For Co6Pd (C2/m), the biaxial strain in the (001) plane is varied until the calculated strain normal to the plane equals 2.175 % within 0.200 %. All runs use PET-OMat-S in UPET. Calculations are available only at the settings -2.4, -1.2, +1.2 and +2.4 %.

Starting at +2.4 %, the calculation produces -2.451 %.

It is established that a crystal that is stretched in a plane usually gets thinner across it. Since the value so far is too low, the search moved to +1.2 %, where the calculation gave -1.226 %.

A linear estimate from the last two results places the target near -2.1 %. The closest setting that can be used is -2.4 %, and it yields 2.205 %.

The result falls within the tolerance, which ends the search after three runs.